Among 9 crystals that contain antimony, we look for a bulk modulus of 52.0 GPa, within 0.9 GPa. Calculations with PET-OMAD-S in UPET handle one candidate at a time. Each candidate's volume per atom is already known from past calculations. The table gathers them in one place.

```
candidate    structure  volume per atom (Å³)
Ga6SbAs4P           R3                  23.1
GaIn4BSb6           Cm                  30.3
Al8Bi2SbAs5      I-42m                  25.6
Hg2BiSbAs2          Pc                  26.7
AlIn5Sb4AsN         Pm                  28.7
YAgSb2          P4/nmm                  23.4
Sc2SbP          P4/mmm                  21.4
Bi4Sb           I4/mmm                  29.1
Al3Ga2Sb4As        R3m                  27.6
```

The choice of candidates draws on a trend seen in crystals that contain antimony. There, a larger volume per atom mostly goes with a lower bulk modulus.

1. We start with AlIn5Sb4AsN. The calculation gives 49.3 GPa.
2. The result falls short. We turn to a crystal with a smaller volume per atom: Al3Ga2Sb4As, at 27.6 Å³. Its result is 52.3 GPa.

It lies within the tolerance, so this is the crystal that was sought. The search took two runs.